### A search among crystals that contain oxygen for a chosen density

Goal: a density of 4.1 g/cm³, to within 0.3 g/cm³. The candidates are 14 crystals that contain oxygen. RPBE calculations in SIESTA 5.4.2 are run for one at a time. Known beforehand is the mean atomic mass of each candidate:

```
candidate         structure  mean atomic mass (u)
HfO2               P4_2/nmc                  70.2
SnO2                 rutile                  50.2
ZrWO4F2                Pmmm                  47.1
Sr2ZrTiO6              Pmm2                  41.0
ZrHfO4                 Pban                  55.6
ZrO2               P4_2/mnm                  41.1
Sr2TiSnO6            P4/mmm                  43.8
AlGaO3     cubic perovskite                  28.9
Ba2Br2O                Cmmm                  90.1
Li2CO3                 C2/m                  12.3
ScNbO4                 P2/c                  33.6
TiVO4                  Cmmm                  27.1
SiO2                 P6_222                  20.0
Hf3WO8                 Cmmm                  70.6
```

For crystals that contain oxygen, earlier results help. When the mean atomic mass is higher, the density is mostly higher as well. The choice follows this trend.

The first candidate is Ba2Br2O. Its density comes out at 4.5 g/cm³. Above target, so the search turns to a lower mean atomic mass. Hf3WO8 has 70.6 u and gives 9.2 g/cm³. Hf3WO8 did not follow the trend. Its result lies further from the target. Clearly mean atomic mass is only part of the picture. The search goes on. To lower the result, we choose a lower mean atomic mass. The candidate SiO2 (20.0 u) gives 2.3 g/cm³. Draw a straight line through the last two results. It reaches the target near a mean atomic mass of 33.2 u. The closest remaining candidate is ScNbO4 (33.6 u), which gives 4.6 g/cm³. By a straight line through the last two points, the target needs a mean atomic mass near 30.6 u. AlGaO3 is closest, at 28.9 u, and gives 4.7 g/cm³. This goes against the rule of thumb. AlGaO3 moved the result away from the target. Other factors matter besides mean atomic mass. The search continues. Since the result exceeds the target, the next candidate has a lower mean atomic mass. I took TiVO4 (27.1 u) and obtained 4.3 g/cm³. Close enough. This is the crystal with a result near 4.1 g/cm³, and no more candidates are needed.